In this exercise we ask at which biaxial strain in the (11-20) plane the density of In2O3 (R-3c) reaches 6.834 g/cm³, within 0.010 g/cm³. We answer it with PBE+D3(BJ) calculations in CP2K. For this exercise, a calculation can be done at -1, 0, +1 and +2 %, but not in between or beyond these values.

The first run, at 0 %, gives 6.976 g/cm³. So far the result is too high. Here it helps that stretching a crystal usually lowers its density. Following that, we move to +1 %, which gives 6.902 g/cm³. A linear estimate from the last two runs puts the target at roughly +1.9 %. The nearest setting we can use is +2 %, which gives 6.831 g/cm³. That is within the tolerance of the target, so no further runs are needed.